## A screen of crystals of space group I4/mmm that contain gold by density

This part of the data set asks which of 10 crystals of space group I4/mmm that contain gold has a density of 14.49 g/cm³, within 0.10 g/cm³. The density is calculated for one candidate at a time with EAM in LAMMPS.

For every candidate, the mean atomic mass is already known. It is given in the following table.

```
candidate  mean atomic mass (u)
Cu3Au                     96.90
AuPd                     151.69
AlAu2                    140.31
Ag2Au                    137.57
Cu2Au                    108.02
Ag3Au5                   163.56
Ag5Au4                   147.47
Au5Pd3                   163.01
Au2Pd                    166.79
Ag5AuPt6                 158.90
```

Earlier results for crystals of space group I4/mmm that contain gold show that those with a higher mean atomic mass mostly have a higher density. This guides the choice of candidates.

The first candidate is Au5Pd3, and its density comes out as 16.80 g/cm³. To bring the result down, the search picks a crystal with a lower mean atomic mass: Ag2Au (137.57 u). It gives 13.27 g/cm³. A linear estimate from the last two results places the target near a mean atomic mass of 146.36 u. The closest remaining candidate is Ag5Au4, at 147.47 u. It gives 14.52 g/cm³. With this result the search is complete. It took three runs in total.